Tuning the band gap of Al2SbAs (R3m) by strain along [11-20] under uniaxial stress

The strain along [11-20] under uniaxial stress at which the band gap of Al2SbAs (R3m) equals 0.923 eV within 0.020 eV is sought. Calculations are carried out with GLLB-SC in GPAW 26.7.0. Prior to these calculations, all structures were relaxed with PBE. Only the settings 0, +1, +2 and +3 % are available for runs.

The first run is made at 0 % and gives 1.159 eV. Because the first run was placed at the end of the available range and its value was too high, the search is restricted to the settings on one side. The next run uses +2 %, and 0.978 eV is obtained.

A straight line through the last two runs reaches the target at about +2.6 %. The nearest available setting, +3 %, is used next and gives 0.888 eV. A setting within the tolerance is not found. The results for the adjacent settings +2 % and +3 % lie on either side of the target of 0.923 eV, each outside the tolerance. Of the two, +3 % is closer, at 0.888 eV. The target is estimated to be reached at about +2.6 % by a straight line between them.